Tuning the uniaxial stress of Al8Sb4As3P (C2) by strain along [010] under uniaxial stress

Target: a uniaxial stress of 1.124 GPa for Al8Sb4As3P (C2), within 0.100 GPa. Calculations with r2SCAN in VASP search over strain along [010] under uniaxial stress. Available settings for runs: -1.5, -0.75, +0.75 and +1.5 %, and none in between.

A first calculation at −1.5 % yields −1.023 GPa. The value so far is too low. Since more stretching needs more tensile stress, the next run uses −0.75 %, which gives −0.525 GPa. A linear estimate from the last two runs puts the target near +1.73 %. The closest setting, +1.5 %, yields 1.072 GPa. That is close enough to 1.124 GPa, within tolerance, so no further run is made.